We look for the biaxial strain in the (0001) plane at which LaYAl2O6 (R32) has a density of 5.921 g/cm³ (to within 0.010 g/cm³), using PBEsol in VASP. Runs can be performed at -0.8, 0, +0.8 and +1.6 %, but not at any intermediate setting.

Starting at 0 %, we obtain 5.998 g/cm³.

The value we have is too high, and stretching a crystal usually lowers its density. This places the next run at +0.8 %, which returns 5.926 g/cm³. The result falls within the tolerance, and no further runs are needed.